Among 9 films with (110) faces, the search looks for an ionisation energy of 6.02 eV, within 0.05 eV. Each candidate is calculated in turn with PBEsol+D3(BJ) in GPAW. Before these calculations, each structure was relaxed with PBE. Known band gap of the candidates, from earlier calculations, is listed below.

| candidate | crystal structure | film | band gap (eV) |
|---|---|---|---|
| Hg3TeSe2(110) | – | 7 Å, Se at the surface | 0.513 |
| GaN(110) | zinc blende | 9.6 Å | 1.485 |
| BaPbCl4(110) | – | 10 Å, Pb at the surface | 3.488 |
| GaP(110) | zinc blende | 7.8 Å | 1.280 |
| MgO(110) | rock salt | 9.0 Å | 2.050 |
| ZnBeSe2(110) | I-42d | 5.8 Å | 2.270 |
| BaCaCl4(110) | – | 10 Å, Ca at the surface | 4.343 |
| Cd5Te3Se2(110) | – | 12 Å, Se at the surface | 0.989 |
| GaAgSe2(110) | I-42d | 4.3 Å | 2.144 |

Among films with (110) faces, a larger band gap has mostly gone with a higher ionisation energy in earlier results, and the choice follows this.

Calculated first, Hg3TeSe2(110) has an ionisation energy of 5.42 eV.

Too low, so next is GaP(110), with its larger band gap (1.280 eV). It comes out at 5.38 eV.

The rule of thumb fails for GaP(110), whose result moved off target. Since band gap is not all that counts, more candidates follow. To bring the value up, ZnBeSe2(110) follows, whose band gap of 2.270 eV is larger. Result: 5.99 eV.

This crystal is the one looked for, found after three runs.